Which strain along [0001] under uniaxial stress gives LiAgCl2 (R-3m) the wanted minimum optical phonon frequency

At what strain along [0001] under uniaxial stress does the minimum optical phonon frequency of LiAgCl2 (R-3m) reach 70.4 cm⁻¹, within 0.3 cm⁻¹? Calculations with PBE+D3 in SIESTA 5.4.2 answer this. Runs are available only at -1, -0.5, 0, +0.5 and +1 %.

Starting at 0 % gives a value of 72.2 cm⁻¹.
The result is too high. With only one point, the direction is unknown. A second run at +1 % gives 69.6 cm⁻¹.
By a straight line through the last two results, the target lies at about +0.69 %. +0.5 % is the nearest setting that can be used. It gives 70.3 cm⁻¹.
The result meets the target within the tolerance. No further runs are needed.

The table below lists every run in chronological order.

```json
[
  {"strain (%)": 0, "min. optical phonon at Γ (cm⁻¹)": 72.2},
  {"strain (%)": 1, "min. optical phonon at Γ (cm⁻¹)": 69.6},
  {"strain (%)": 0.5, "min. optical phonon at Γ (cm⁻¹)": 70.3}
]
```